Our task is to find, among 12 crystals of space group Pm-3m, a crystal whose transverse speed of sound is 2.3 km/s, within 0.1 km/s. Each candidate is calculated in turn with PBE, using the unnamed plane-wave code. Before any calculation, we already know the mean atomic mass of each candidate, as listed below.

```
candidate    mean atomic mass (u)
Ge4Se3S                      69.9
Mn3GaC                       49.3
Eu3CoO4                      72.4
Hf3InN4                      88.3
Al8Fe4Co3Ni                  42.2
Sc3InB                       52.1
Sc4CN3                       29.2
ZnSn3Te4                    116.5
Mn4P                         50.1
Sc3InN4                      38.2
Y4BiSb3                     116.2
Lu3ScS4                      87.3
```

For crystals of space group Pm-3m, earlier results suggest that mean atomic mass and transverse speed of sound mostly move in opposite directions. A candidate with a higher mean atomic mass is therefore likely to have a lower transverse speed of sound, and we choose accordingly.

The search opens with Sc3InB. Its transverse speed of sound is 3.6 km/s. Since we are above the target, we choose a crystal with a higher mean atomic mass. Lu3ScS4, at 87.3 u, gives 2.5 km/s. By a straight-line estimate, we want a mean atomic mass of about 93.7 u. The remaining candidate closest to this is Hf3InN4, at 88.3 u, and it gives 3.0 km/s. For Hf3InN4, the result went the wrong way despite the rule of thumb. Clearly the mean atomic mass does not decide everything, and the search goes on. Since we are above the target, we choose a crystal with a higher mean atomic mass. Y4BiSb3, at 116.2 u, gives 2.3 km/s. That is close enough to the target of 2.3 km/s, so this crystal is our answer.